### The share of Ge replaced by C at which Si4Ge (Cm) reaches a desired lattice parameter a

At which share of Ge replaced by C does the lattice parameter a of Si4Ge (Cm) reach 12.97 Å, within 0.04 Å? Calculations with SevenNet-l3i5 in SevenNet answer this. We can compute the crystal only at 0, 25, 50, 75 and 100 %.

The first run, at 100 %, gives 12.15 Å. No setting lies past the first one, and that first run gives a value that is too low. The search therefore turns to the remaining side and tries 75 %, which produces 12.25 Å. Still short of the target, we push on to 25 %, which returns 12.67 Å. The direction is right, the distance not yet. At 0 %, the value is 12.95 Å. That meets the target of 12.97 Å within the tolerance, so no further runs are needed.